## Search over biaxial strain in the (001) plane for a chosen density in LaTaO4 (Cmc2_1)

The aim is to find the biaxial strain in the (001) plane at which the density of LaTaO4 (Cmc2_1) reaches 8.092 g/cm³, to within 0.006 g/cm³. The density is calculated with LDA in Quantum ESPRESSO 7.5. Calculations are available only at the following settings: 0, +0.5, +1 and +1.5 %.

Starting at +1 %, the result is 8.005 g/cm³. The next run uses +0.5 % and gives 8.045 g/cm³. This choice follows from the value so far being too low, since stretching a crystal usually lowers its density. A linear estimate from the last two runs puts the target at about -0.09 %. The closest setting available is 0 %, and it gives 8.094 g/cm³. That is close enough to 8.092 g/cm³, and no further runs are made. In total three runs were needed.